Target for this search: a minimum direct gap of 4.73 eV, within 0.10 eV, among 10 crystals of space group F-43m. The candidates are calculated one by one with SCAN in VASP 6.6.1. From previous calculations, the following values of the mean nearest-neighbour distance are known for the candidates.

```
candidate   mean nearest-neighbour distance (Å)
ZrSiO4                                     1.67
LaTiAlGeO6                                 2.04
HfSiO4                                     1.67
Mg4TiSiO8                                  1.83
TiSiO4                                     1.65
BaSrHfGeO6                                 2.11
BaSrHfSnO6                                 2.22
Mg4HfSiO8                                  1.86
GeSn5N8                                    2.06
BaSrHfPbO6                                 2.24
```

For crystals of space group F-43m, previous results indicate that the minimum direct gap is mostly smaller when the mean nearest-neighbour distance is larger. This is used to order the candidates. Starting with GeSn5N8, the result was 0.69 eV. Too low. Following the rule of thumb, TiSiO4 was chosen next for its smaller mean nearest-neighbour distance of 1.65 Å, and it gave 4.79 eV. The result matches the target of 4.73 eV, so this is the crystal that was looked for. The search took two runs.